Calculations with PBE in VASP are used to find the pressure that gives TiNbCu2 (Pmm2) a lattice parameter a of 2.7072 Å, with a tolerance of 0.0020 Å. Runs are available at 0, 2, 4 and 8 GPa and at no intermediate or further settings.

At 0 GPa, the first calculation gives 2.7332 Å. Because pressure usually shortens the lattice parameters, a value that is too high indicates which side to search. The next setting was 2 GPa, and the result was 2.7197 Å.

A linear estimate based on the last two runs gives 3.9 GPa. This is rounded to the nearest available setting, 4 GPa, which gives 2.7076 Å. This is within the tolerance, so the search ends after three runs.